At which pressure does the mean nearest-neighbour distance of Al3Ga5As8 (Cm) reach 2.4208 Å, within 0.0040 Å? Calculations with PBEsol in GPAW 26.7.0 answer this. The data set covers 0, 2, 4 and 8 GPa and no other settings.

Run 1 is at 0 GPa. The result is 2.4591 Å.

The current value is too high. The next setting is 2 GPa, because pressure usually brings the atoms closer together. The result is 2.4377 Å.

By a straight line through the last two points, the target lies at about 3.6 GPa. Nearest setting: 4 GPa. Result: 2.4187 Å.

This is within the tolerance. The search ends here.